We determine the pressure at which the density of Si3Ge (P-4m2) reaches 3.29 g/cm³ to within 0.01 g/cm³, using LDA calculations performed with VASP. In the present work, only the settings 0, 1.5, 3 and 6 GPa were accessible to calculation.

At 1.5 GPa, the first result is 3.24 g/cm³.

The value obtained so far is too low. Since pressure raises the density, the next run used 6 GPa, which gave 3.38 g/cm³.

A linear estimate from the last two runs gives about 3.1 GPa. The nearest setting that can be used is 3 GPa, yielding 3.29 g/cm³.

The result agrees with the target of 3.29 g/cm³ within the tolerance, which concludes the search.